Using r2SCAN in VASP, we look for the strain along [010] under uniaxial stress that brings the volume per atom of TaNbO4 (Pmmm) to 11.720 Å³, within 0.010 Å³. What we have to work with is a fixed set of settings, namely -2.4, -1.2, 0, +1.2 and +2.4 %.

First we try 0 %. That gives 11.786 Å³.
What we have so far is too high. Physics helps here: stretching a crystal usually gives it more volume. Following that, the next setting is -2.4 %, and it gives 11.660 Å³.
The linear estimate from the last two runs is about -1.3 %. We take -1.2 %, as close as we can get, which gives 11.717 Å³.
So we have hit the target of 11.720 Å³ within the tolerance, and it took three runs in total.